Share of As replaced by N required for a target heat capacity at 300 K in AlAs (zinc blende)

This search looks for the share of As replaced by N that gives AlAs (zinc blende) a heat capacity at 300 K of 15.3 J/(K·mol of atoms), with a tolerance of 0.3 J/(K·mol of atoms). All runs use PBEsol in VASP. The available settings are limited to 0, 25, 75 and 100 %.

The run at 25 % comes first and gives 21.2 J/(K·mol of atoms).

This is too high, and one run does not show which way to go. A second run at 100 % gives 15.3 J/(K·mol of atoms). This lies within the tolerance of the target, so the search ends.